**Which of the crystals that contain tungsten has the elastic constant C33 we want**

We're looking through 11 crystals that contain tungsten for an elastic constant C33 of 143.57 GPa, with a tolerance of 20.00 GPa. The elastic constant C33 of each candidate is calculated with PET-OMAD-S in UPET as we go. Here is the volume per atom for every candidate, taken from earlier calculations:

| candidate | volume per atom (Å³) |
|---|---|
| Sc3Ga3WO12 (R3) | 10.779 |
| WMoSi2C4 (P3m1) | 11.460 |
| WMoO6 (P4/nmm) | 13.950 |
| VW3N4 (P-6m2) | 9.701 |
| Ta4W5 (P-3m1) | 16.460 |
| VWPC (R3m) | 11.855 |
| NbW2 (I4/mmm) | 16.281 |
| ScTi6W (P-6m2) | 17.005 |
| TaW6Mo (R-3m) | 15.860 |
| Li2WSnO6 (P4/m) | 11.251 |
| Ta3W2C5 (I4/mmm) | 10.682 |

Going by earlier results for crystals that contain tungsten, those whose volume per atom is larger mostly have an elastic constant C33 that is lower. That steers the next pick.

The first candidate is Sc3Ga3WO12, and it gives 309.67 GPa. The value is too high. A crystal with a larger volume per atom is taken next, WMoO6 (13.950 Å³), and gives 144.71 GPa. That matches 143.57 GPa, so the search ends here after two runs.